For CrSi2 (P6_422) we set out to find the biaxial strain in the (0001) plane at which its maximum zone-centre phonon frequency without LO shift reaches 476.8 cm⁻¹, within 0.9 cm⁻¹, by calculation with PBE in GPAW 26.7.0. Only the settings -2.25, -1.5, -0.75 and 0 % were available for runs, and no values between them have been computed.

We began at 0 % and obtained 465.9 cm⁻¹. Since the first result was too low and had come from a setting at the edge of the range, every remaining candidate lay on a single side of it. The search moved to -0.75 %, and this run gave 470.9 cm⁻¹.

A linear estimate from the latest two points places the target at roughly -1.64 %, and the run at the nearest setting, -1.5 %, returned 476.8 cm⁻¹. This lies within the tolerance, so the search ended here after three runs.